We sought the biaxial strain in the (100) plane at which Al2In2Sb3As (Pmm2) had a mean nearest-neighbour distance of 2.6283 Å, within 0.0020 Å, and answered the question with PET-OMAD-S in UPET. No settings other than -1.6, -0.8, 0, +0.8 and +1.6 % could be used for the runs.

A first run was made at 0 %. It gave 2.6472 Å. The value obtained so far was too high. Since stretching a crystal usually moves its atoms apart, the next run used -1.6 %, which gave 2.6290 Å. With this value inside the tolerance, the search was complete after two runs.